### Identifying a crystal with a given minimum direct gap among crystals of space group P3m1 that contain selenium

Among 10 crystals of space group P3m1 that contain selenium, we look for a minimum direct gap of 2.220 eV, allowing a tolerance of 0.060 eV. The minimum direct gap is computed with r2SCAN in the unnamed code, one candidate at a time. For each candidate, the formation energy from earlier calculations is given in the table below.

| candidate | formation energy (eV/atom) |
|---|---|
| Zn3Hg3Se2S4 | −0.5452 |
| Cd3TeSe2 | −0.6808 |
| Mg3SeS2 | −1.5925 |
| Mg6TeSe5 | −1.3894 |
| Sr3SnSe | −1.0404 |
| Ca3SiSe | −0.9604 |
| MgZnSe2 | −1.1379 |
| Zn3CdSe2S2 | −0.8667 |
| Zn6Te3Se2S | −0.6770 |
| Pb4TeSe2S | −0.4881 |

Earlier results for crystals of space group P3m1 that contain selenium show a tendency for the minimum direct gap to be smaller when the formation energy is higher. This is used to guide the selection.

The first candidate is Cd3TeSe2, with a minimum direct gap of 0.563 eV. This is too low, so a crystal with a lower formation energy comes next: Mg6TeSe5, whose formation energy is −1.3894 eV/atom. It gives 2.257 eV. This value agrees with the target of 2.220 eV within the tolerance, so this crystal is the one looked for.